Calculations with PBEsol (unnamed code) are used to find the biaxial strain in the (100) plane that brings the density of RuSn2 (I4/mcm) to 9.881 g/cm³, within 0.020 g/cm³. Calculations are available only at the following settings: -1.6, -0.8, 0, +0.8 and +1.6 %.

The first run, at 0 %, gives 9.747 g/cm³.

The result so far is too low. Given that stretching a crystal usually lowers its density, -1.6 % is chosen next and yields 9.942 g/cm³.

From a straight line through the last two runs, the target lies at about -1.10 %. The run at -0.8 %, the closest available setting, gives 9.844 g/cm³.

The search terminates with no qualifying setting. Between the neighbouring settings -1.6 % and -0.8 % the result crosses the target of 9.881 g/cm³, but both values miss it by more than the tolerance. -0.8 % comes closest with 9.844 g/cm³, and linear interpolation locates the target at roughly -1.10 %.